## Locating, among films that contain aluminium, a crystal of given band gap

Which of 14 films that contain aluminium reaches a band gap of 0.528 eV, within 0.090 eV? To answer this, I computed the band gap of one candidate at a time with r2SCAN in VASP.

Earlier calculations provide the mean nearest-neighbour distance for each of the candidates. These values are collected in the table below.

```
candidate           crystal structure    film  mean nearest-neighbour distance (Å)
AlB3P2N2(010)                      Cm   6.1 Å                                 1.65
SrAl2GaAs(11-20)                 P3m1   6.4 Å                                 2.66
AlGeP(11-20)                     P3m1   9.8 Å                                 2.36
Al3Fe2(001)                    I4/mmm   7.1 Å                                 2.40
Al2GaAsP2(11-20)                 P3m1   5.9 Å                                 2.35
Al2GaInTe3Se(010)                Immm   5.8 Å                                 2.79
Al2Ga3As5(100)                  I-4m2   6.0 Å                                 2.44
Al2Ni(100)                       C2/m  19.2 Å                                 2.48
AlAs(10-10)                  wurtzite   3.5 Å                                 2.38
AlGa2B3N6(010)                     Cm   4.3 Å                                 1.58
AlNiCu(110)                      I4mm   6.2 Å                                 2.42
TiAlNi2(110)                  Heusler   4.1 Å                                 2.39
Al2In3As3P2(11-20)                R3m   4.1 Å                                 2.42
GaAlAs2(100)                   Pmn2_1   4.0 Å                                 2.39
```

Within films that contain aluminium, earlier calculations show that the band gap mostly moves against the mean nearest-neighbour distance, such that a larger mean nearest-neighbour distance means a smaller band gap. The search followed this trend.

I began with SrAl2GaAs(11-20) and found a band gap of 0.000 eV.

Since the result is below the target, the next candidate was Al2Ni(100), with a smaller mean nearest-neighbour distance of 2.48 Å. This gave 0.000 eV.

With the result too low, I selected Al2GaAsP2(11-20), which has a smaller mean nearest-neighbour distance of 2.35 Å. It yielded 0.696 eV.

Drawing a straight line through the two most recent points, I expect the target at a mean nearest-neighbour distance of roughly 2.38 Å. I therefore calculated AlAs(10-10), whose mean nearest-neighbour distance of 2.38 Å is the closest left, and obtained 2.924 eV.

With AlAs(10-10), the value went the wrong way, despite the rule of thumb. I conclude that the mean nearest-neighbour distance is not all that counts, and I continued with the remaining candidates. With the result too high, I selected Al2Ga3As5(100), which has a larger mean nearest-neighbour distance of 2.44 Å. It yielded 0.551 eV.

The crystal thus meets the criterion, and the search was complete after five runs.